# Selecting from crystals that contain gallium by minimum direct gap

Which of 10 crystals that contain gallium reaches a minimum direct gap of 1.7 eV, within 0.1 eV? To answer this, the minimum direct gap is computed with PBE+D3(BJ) in SIESTA for one candidate at a time. Structural relaxation was carried out earlier with PBEsol, and the relaxed structures served as input for these calculations.

For all candidates the mean atomic mass is known in advance, as the following table shows.

| candidate | structure | mean atomic mass (u) |
|---|---|---|
| AlGaInB5N8 | Pm | 23.6 |
| Ga3InN4 | P-4m2 | 47.5 |
| Al2GaIn2As5 | R3m | 72.8 |
| Ga3SbAsP | Cm | 72.8 |
| Al2GaInS6 | Pm | 43.1 |
| K2GaAgF6 | Fm-3m | 37.0 |
| GaIn4AsP4 | Cm | 72.8 |
| GaInO3 | P6_3/mmc | 46.5 |
| SrGaSiH | P3m1 | 46.6 |
| GaInN2 | P3m1 | 53.1 |

For crystals that contain gallium, a higher mean atomic mass has mostly been found together with a smaller minimum direct gap in earlier results. The search uses this to decide which candidate to calculate next.

The first candidate is AlGaInB5N8, whose minimum direct gap comes out as 2.8 eV. This is too high, so the next candidate should have a higher mean atomic mass. The choice is GaInO3, whose mean atomic mass is 46.5 u, and it gives 1.8 eV. The result matches the target of 1.7 eV within the tolerance, so the search stops with this crystal.